Which of 11 crystals that contain titanium has an effective hole mass of 0.70 mₑ, within 0.06 mₑ? Candidates are calculated one at a time with r2SCAN+rVV10 in VASP. Structure relaxation was done separately, with r2SCAN.

The following minimum direct gaps come from earlier calculations on the candidates.

```
candidate                  minimum direct gap (eV)
PbTiO3 (cubic perovskite)                     1.94
TiSnPb2O6 (R3m)                               3.08
TiWO5 (Pm)                                    1.89
Ba3TiSn2O9 (P4/mmm)                           2.31
TiCdN2 (P3m1)                                 0.98
Ti3SnPb2O9 (P4/mmm)                           1.61
Ti2NiPtGe2 (P-4m2)                            0.74
TiSnS4 (I-4)                                  1.57
Ba3Ti2PbO9 (Cmmm)                             2.14
CaTiN2 (P3m1)                                 2.36
ThTi2O6 (C2/c)                                3.82
```

Earlier results for crystals that contain titanium indicate that those with a larger minimum direct gap mostly have a larger effective hole mass, and the search uses this. First, TiSnPb2O6 is calculated. Its effective hole mass is 0.77 mₑ. The result lies above the target, so the search moves to a smaller minimum direct gap. CaTiN2, at 2.36 eV, gives 0.71 mₑ. This is the crystal being looked for. The search ends after two runs.